**Crystals of space group Cmcm that contain sulfur: crystal with a given minimum direct gap**

We seek, among 9 crystals of space group Cmcm that contain sulfur, one whose minimum direct gap is 2.285 eV within 0.040 eV, calculating the minimum direct gap of one candidate at a time with r2SCAN in the unnamed code.

The table lists the formation energy of each candidate as obtained in earlier calculations.

```json
[
  {"candidate": "ThNaCuS3", "formation energy (eV/atom)": -1.62},
  {"candidate": "ThKCuS3", "formation energy (eV/atom)": -1.71},
  {"candidate": "ThCuAgS3", "formation energy (eV/atom)": -1.19},
  {"candidate": "ThRbCuS3", "formation energy (eV/atom)": -1.72},
  {"candidate": "BaCdSO", "formation energy (eV/atom)": -1.85},
  {"candidate": "BaMgSO", "formation energy (eV/atom)": -2.49},
  {"candidate": "BaZnSO", "formation energy (eV/atom)": -2.06},
  {"candidate": "KAuS", "formation energy (eV/atom)": -0.89},
  {"candidate": "BiPS4", "formation energy (eV/atom)": -0.31}
]
```

In earlier results for crystals of space group Cmcm that contain sulfur, the minimum direct gap is mostly smaller where the formation energy is higher. This is used to select among the candidates.

The first candidate is ThNaCuS3. Its minimum direct gap: 2.200 eV. Too low. Next candidate, lower in formation energy: ThRbCuS3 (−1.72 eV/atom), with 2.305 eV. This meets the target of 2.285 eV, so the search ends with this crystal.